The goal is to find, among 10 crystals of three elements, one with a density of 6.76 g/cm³ to within 0.20 g/cm³. We compute the density candidate by candidate, using PET-OMAD-S in UPET. Here is the mean atomic mass of each candidate, which is already known:

```
candidate	mean atomic mass (u)
TaNb3C4 (Cmmm)	63.5
KAgBr2 (P4/mmm)	76.7
TaSiGe (P4/nmm)	93.9
Bi3Sb2Te5 (R-3m)	150.8
Ga4GeSn3 (I-42m)	88.5
NaSbS3 (R3c)	48.2
Zn4SeS3 (Cm)	54.6
Zr3Ti2N5 (R-3m)	43.9
Pt2BrN (P-4m2)	121.0
TaSiGe (Pmc2_1)	93.9
```

So for crystals of three elements, earlier results say the mean atomic mass and the density mostly rise together. A higher mean atomic mass tends to mean a higher density, and we pick on that basis. The search opens with TaNb3C4, with a density of 9.57 g/cm³. The value is too high. A crystal with a lower mean atomic mass is taken next, Zr3Ti2N5 (43.9 u), and gives 6.76 g/cm³. This is the crystal that meets 6.76 g/cm³, and we stop.